## Target effective electron mass within a group of crystals that contain indium

Target: an effective electron mass of 0.08 mₑ, within 0.01 mₑ. Candidates: 9 crystals that contain indium. Each is calculated in turn with r2SCAN+D3(BJ) in the unnamed plane-wave code. Relaxation of the structures was done earlier, with r2SCAN. Band gap for each candidate, from earlier calculations:

```
candidate,structure,band gap (eV)
Ga2In4As3P3,Cm,0.634
YAl2InO6,Cm,3.371
Al3InO6,R-3,4.560
Al2GaInO6,Cm,3.215
AlIn3AsP3,Cm,1.388
Ga3In4AsP6,Cm,1.206
ScInO3,Cm,3.066
NbIn2SbO8,Cm,2.566
AlIn6As7,Cm,0.373
```

Earlier results for crystals that contain indium show that a larger band gap mostly goes with a larger effective electron mass. This guides the choice.

The search starts with AlIn3AsP3. The result is 0.10 mₑ. This is too high. The next candidate is Ga3In4AsP6, whose band gap is smaller, at 1.206 eV. It gives 0.09 mₑ. This is the crystal searched for. The search ends.